## Matching a target mean nearest-neighbour distance within crystals of space group Imm2

The target is a mean nearest-neighbour distance of 2.073 Å, within 0.030 Å, among 12 crystals of space group Imm2. We evaluate the candidates singly with PBEsol in VASP. The following table lists the mean atomic mass, known beforehand for every candidate.

| candidate | mean atomic mass (u) |
|---|---|
| Al4GaSb3P2 | 60 |
| InB2Sb2As | 76 |
| B3SbP2 | 36 |
| LuScInN3 | 63 |
| HfIn2Cu2SnO8 | 56 |
| Mg3Be2O5 | 17 |
| Ti2RuMoN2 | 53 |
| Hf3Ge3N8 | 62 |
| In4Cu4Se5S3 | 75 |
| In2MoB2 | 69 |
| In2BAsN2 | 57 |
| Sr6SiGeO2 | 66 |

The choice follows a trend in earlier results for crystals of space group Imm2: a higher mean atomic mass usually comes with a larger mean nearest-neighbour distance.

The first candidate is LuScInN3, and its mean nearest-neighbour distance comes out as 2.270 Å. Too high. The next candidate, Ti2RuMoN2, has a lower mean atomic mass (53 u) and yields 2.063 Å. This crystal is the one the search looks for, so it ends here.